The question here is which strain along [1-100] under uniaxial stress gives TaCuN2 (R-3m) a density of 9.22 g/cm³, within 0.01 g/cm³, and we settled it with r2SCAN calculations in VASP 6.6.1. Calculations are available only at -3, -2, -1 and 0 %, so the answer is limited to these settings.

The first run, at -1 %, gives 9.16 g/cm³. The value so far is too low, and since stretching a crystal usually lowers its density, the next run moved to -2 %, which gave 9.21 g/cm³. With this the target of 9.22 g/cm³ is met within the tolerance, and the search is complete.